### The uniaxial strain along z at which CdTe (zinc blende) reaches a given volume per atom

The task is to find the uniaxial strain along z at which CdTe (zinc blende) has a volume per atom of 34.01 Å³, within 0.07 Å³. The runs use PBEsol in the unnamed plane-wave code. The set of possible settings is fixed. It consists of -3, -2, -1.5, -1, -0.5, 0, +0.5, +1, +1.5, +2, +2.5 and +3 %.

Start at +2.5 %. Result: 35.00 Å³. Because stretching a crystal usually gives it more volume and the current value is too high, the next setting to try is -0.5 %. This yields 33.98 Å³. The result is close enough to the target 34.01 Å³. No further run is needed.